### Finding the biaxial strain in the (001) plane that gives Sc2GeTe2Se2 (I-4m2) a chosen in-plane stress

This example asks at which biaxial strain in the (001) plane the in-plane stress of Sc2GeTe2Se2 (I-4m2) equals 2.2 GPa, to within 0.3 GPa. We answer it by calculations in GPAW with PBEsol. Calculations are available only at the following settings: -2, -1, +1 and +2 %.

The search begins at +2 %, where the result is 2.8 GPa. The value so far is too high. Since more stretching needs more tensile stress, the next setting should lie on the side this indicates, so we try -1 %. It gives -1.7 GPa. Since the target falls between the values at -1 % and +2 %, we try +1 %, which lies between them, and obtain 1.5 GPa. Neither +1 % nor +2 % reaches 2.2 GPa within the tolerance, although the target lies between their results and no setting lies between them. We therefore report +2 %, with 2.8 GPa, as the closest. Linear interpolation suggests the target would be met at about +1.5 %.